### Finding the thickness of a hydrogen-capped film with (110) faces at which SiGe (zinc blende) reaches a wanted band gap

At which thickness of a hydrogen-capped film with (110) faces does the band gap of SiGe (zinc blende) reach 1.501 eV, within 0.050 eV? We answer this with HSE06 calculations in VASP 6.6.1. We used structures previously relaxed at the PBE level. Runs can be performed at 4, 7.9, 11.9 and 15.8 Å, but not at any intermediate setting.

We start at 11.9 Å, which gives 1.648 eV.

Too high so far. To see which way to move, we add a run at 7.9 Å, giving 1.917 eV.

The result went the wrong way, so the next run is at 15.8 Å. It gives 1.534 eV.

This lies within the tolerance, which completes the search.